At what shear strain between [110] and [001] does the mean nearest-neighbour distance of Zn5TeSe4 (I-4m2) come to 2.4798 Å within 0.0006 Å? I determined this with Stillinger-Weber calculations in LAMMPS. The available runs cover 0, +1.5, +3 and +4.5 % and nothing in between.

I start at +3 % and get 2.4752 Å.

That is too low, and one run does not tell me which way to go, so I try +1.5 % next. It gives 2.4797 Å.

That is within the tolerance, so I ended the search here after two runs.